The question here is which of 8 point defects in crystals that contain antimony has a change in volume per atom of -2.03 %, within 0.10 %. We calculate the change in volume per atom one candidate at a time, with PBE+D3(BJ) in the unnamed plane-wave code. The table below lists the distance to the site's neighbours of each candidate, taken from earlier calculations.

```
candidate   crystal structure                      defect  mean distance to neighbours (Å)
InSbTe2S                  R3m  As-doped, cell of 35 atoms                            2.914
ScSbTeSe2                 R3m  As-doped, cell of 35 atoms                            2.634
Sb2TeSeS                 P2/m                      25% Hg                            2.984
Bi3SbTe5Se                 P1  Sn-doped, cell of 30 atoms                            3.062
BiSbTeSe2                 R3m   I-doped, cell of 35 atoms                            3.163
Bi2Sb2Te5S                 Pm  As-doped, cell of 40 atoms                            2.830
NbSbS4                  P-6m2   I-doped, cell of 24 atoms                            3.213
Sb2Te2Se                 R-3m                    12.5% Ti                            2.743
```

Previous results for point defects in crystals that contain antimony show change in volume per atom mostly increasing with distance to the site's neighbours, so the candidates are chosen with that in mind.

1. We start with As-doped Bi2Sb2Te5S, which gives -0.85 %.
2. The result is above the target. Next is Sb2Te2Se with 12.5% Ti, whose distance to the site's neighbours is smaller at 2.743 Å, and it comes out at -1.66 %.
3. A straight line through the last two results puts the target at a distance to the site's neighbours of about 2.703 Å. Of the candidates left, As-doped ScSbTeSe2 comes nearest with 2.634 Å, and it gives -2.00 %.

That matches -2.03 % within the tolerance, so this crystal is the one, found after three runs.